The goal is a mean nearest-neighbour distance of 2.4489 Å for Ti2AlCo4Ag (Cmmm), within 0.0010 Å. The setting varied is the thickness of a film with (100) faces. Calculations use PBEsol in Quantum ESPRESSO. The available settings are limited to 6, 9.1, 12.1 and 15.1 Å.

At 9.1 Å, the first run gives 2.4390 Å. The value is too low. One run is not enough to know which way to go. A second run at 6 Å provides this. It gives 2.4058 Å.

The last step went in the wrong direction. The next run is at 15.1 Å, on the other side. It gives 2.4490 Å. This meets the tolerance. The workflow ends the search.

Each run of the workflow has one row in the table below. The rows keep the order of the runs.

| thickness (Å) | mean nearest-neighbour distance (Å) |
|---|---|
| 9.1 | 2.4390 |
| 6 | 2.4058 |
| 15.1 | 2.4490 |